Among crystals that contain niobium, a crystal with the wanted Debye temperature

Goal: find, among 12 crystals that contain niobium, a crystal whose Debye temperature is 553 K give or take 20 K. Method: r2SCAN, code: unnamed code, one crystal per run. Before starting, it helps to have the volume per atom of each candidate at hand. These values come from earlier calculations:

| candidate | structure | volume per atom (Å³) |
|---|---|---|
| TaNb2N3 | R32 | 10.83 |
| NbCo4Mo | C2/m | 12.75 |
| ZrNbMo2 | Heusler | 17.50 |
| LaNbSiGeO8 | I-4m2 | 12.24 |
| TaNb2 | I4/mmm | 18.01 |
| NbO2 | I4_1/amd | 11.82 |
| Rb2KTa2NbO9 | P3m1 | 13.19 |
| TaNbMo | P3m1 | 17.13 |
| HfTaNb2C4 | P4/mmm | 11.48 |
| NbMoN2 | Imm2 | 10.45 |
| Nb3Ni | Pm-3n | 16.29 |
| Ti2NbCN2 | I4/mmm | 10.14 |

For crystals that contain niobium, earlier results show a Debye temperature that is mostly lower where the volume per atom is larger. We let this guide which candidate to try.

1. We start with Rb2KTa2NbO9, which gives 312 K.
2. Below target, so we go to NbMoN2, whose volume per atom is smaller at 10.45 Å³. Result: 750 K.
3. A linear estimate from the last two results points to a volume per atom of about 11.68 Å³. The closest remaining candidate is NbO2, at 11.82 Å³. It gives 606 K.
4. From the two latest results, a straight line gives a volume per atom of roughly 12.32 Å³. Among those left, LaNbSiGeO8 is nearest with 12.24 Å³, and its result is 541 K.

LaNbSiGeO8 meets the target with 541 K, after four runs.